## Tuning the lattice parameter a of HgRuP2 (R3m) by means of the pressure

At what pressure does the lattice parameter a of HgRuP2 (R3m) reach 3.83 Å, to within 0.01 Å? This is answered with a series of rev-vdW-DF2 calculations in CP2K. The workflow supports runs at the following settings only: 0, 1.5, 3 and 6 GPa.

The first run, at 0 GPa, gives 3.87 Å. Because pressure usually shortens the lattice parameters and the current value is too high, the workflow selects 3 GPa as the next setting. It returns 3.83 Å. This meets the target of 3.83 Å within the tolerance, which concludes the search.